**HfTiSe4 (Cmmm): finding the strain along [100] under uniaxial stress that gives a chosen density**

At what strain along [100] under uniaxial stress does the density of HfTiSe4 (Cmmm) reach 6.29 g/cm³, within 0.01 g/cm³? Calculations with PBEsol in GPAW answer this question. Calculations can be run only at the settings 0, +1.5, +3 and +4.5 %.

The first run, at 0 %, gives 6.34 g/cm³. The value so far is too high. It is known that stretching a crystal usually lowers its density. The next setting is therefore +1.5 %, on the side this points to. It gives 6.29 g/cm³. This lies within the tolerance. The search ends here.